Among 15 crystals of three elements, one is sought whose band gap lies within 0.20 eV of 4.19 eV. Each candidate is calculated in turn with GLLB-SC in GPAW 26.7.0. The crystal structures had been relaxed beforehand with PBE.

For each candidate the mean atomic mass is known in advance. The table gives these values.

| candidate | structure | mean atomic mass (u) |
|---|---|---|
| AlInO3 | P6_3/mmc | 37.96 |
| PtPb3S8 | R-3m | 89.43 |
| Zn3SeS2 | P3m1 | 56.54 |
| Zr3Sn3N8 | R3 | 52.99 |
| TiSi2O6 | C222 | 22.23 |
| YScO3 | P6_3/mmc | 36.37 |
| ZrTiO4 | I-4m2 | 33.85 |
| GePbI4 | C2/m | 131.24 |
| Mg3ZnO4 | Cmmm | 25.29 |
| Al5InN6 | Cm | 27.81 |
| ScGa3O6 | Cm | 35.01 |
| Li7AuO4 | R-3m | 25.80 |
| NaHO | P2_1/m | 13.33 |
| ScGaO3 | R3c | 32.54 |
| Ca2PI | R-3m | 59.51 |

For crystals of three elements, previous results show that the band gap is mostly smaller where the mean atomic mass is higher. The next candidate is chosen with this in mind.

1. The first candidate is TiSi2O6, and its band gap comes out at 6.63 eV.
2. This is too high, so a crystal with a higher mean atomic mass is taken next: Ca2PI, with 59.51 u. It gives 3.40 eV.
3. A straight line through the last two results puts the target at a mean atomic mass of about 50.39 u. Of the remaining candidates, Zr3Sn3N8 (52.99 u) comes nearest, and it gives 2.34 eV.
4. Zr3Sn3N8 does not follow the working rule: its result lies further from the target. The mean atomic mass cannot be the whole story, so the search proceeds. Since the value lies below the target, Mg3ZnO4 is chosen for its lower mean atomic mass of 25.29 u. Its result is 5.77 eV.
5. Linear estimate from the last two results: a mean atomic mass of about 38.05 u. The closest candidate left is AlInO3, at 37.96 u, which gives 4.38 eV.

This is the crystal that was sought, and the search ends.